Among 11 single layers, which has an ionisation energy of 5.48 eV, within 0.08 eV? We calculate the ionisation energy for one candidate after another with HSE06 in VASP. The crystal structures were relaxed beforehand with r2SCAN.

For each candidate, the band gap from earlier calculations is:

```
candidate     band gap (eV)
Bi2Sb4Te6Se3          1.006
Pt2SnSe4S2            2.453
HfTe2                 0.335
Bi5SbTe9              1.213
MgI2                  4.631
Hf3TiS8               1.675
WMoTe3S               1.439
Pt3Te2Se2S2           1.286
SnO2                  4.381
HfS2                  2.166
Pt3Te4S2              0.870
```

For single layers, earlier results indicate that the ionisation energy is mostly higher where the band gap is larger. The choice of candidates follows this trend.

1. The first run concerns Pt3Te4S2 and gives 5.03 eV.
2. The result is below target, so a larger band gap is called for. Pt3Te2Se2S2 has 1.286 eV and comes out at 5.53 eV.

This crystal is the one sought, and the search ends.